To find the strain along [010] under uniaxial stress at which Zn4SiGe3N8 (P1) has a minimum direct gap of 2.483 eV within 0.006 eV, runs at several settings are calculated with r2SCAN in VASP 6.6.1. Calculations are available only at -2.4, -1.2, 0, +1.2 and +2.4 %.

A first run at +2.4 % yields 2.369 eV. The search began at the end of the range of settings, where the result came out too low. This leaves settings on one side only. With +1.2 % the calculation gives 2.410 eV. The last two runs, joined by a straight line, point to about −0.9 %. The nearest setting on offer is −1.2 %. It gives 2.466 eV. Drawing a straight line through the last two results puts the target near −1.9 %. The run is made at −2.4 %, the nearest available setting, and gives 2.481 eV. The target is reached within the tolerance, and the search finishes here.